This search goes through 15 crystals that contain phosphorus to find a formation energy of -0.95 eV/atom, within 0.02 eV/atom. We calculate the formation energy with LDA in SIESTA for one crystal at a time. Each candidate comes with a known mean atomic mass, as listed below:

```
candidate      structure  mean atomic mass (u)
AlGa2As2P          I-4m2                  57.9
GePN3               Amm2                  29.1
Al3Ga3P5N           Pmm2                  38.2
B3PN2               Imm2                  15.2
Al3Ga2As3P2          R3m                  50.7
AgMoP2Se6             C2                  74.0
In4As2PN              Cm                  81.8
TaNbP2              C2/m                  84.0
In6Sb2As3P            Cm                  99.0
CdSnAsP       I2_12_12_1                  84.3
In3AsP2            I-4m2                  80.2
IrP4                Immm                  63.2
Al8Sb3As3P2         P3m1                  54.2
Mg2ZnAsP            P3m1                  44.0
Ga2In2SbAsP2          Pm                  78.5
```

To choose among the candidates, the search uses what earlier results show for crystals that contain phosphorus, namely that a higher mean atomic mass mostly comes with a higher formation energy.

A first calculation for In6Sb2As3P yields -0.03 eV/atom.

The result lies above the target. We therefore turn to B3PN2, whose mean atomic mass of 15.2 u is lower, and obtain -0.95 eV/atom.

After two runs, B3PN2 gives -0.95 eV/atom and meets the target of -0.95 eV/atom.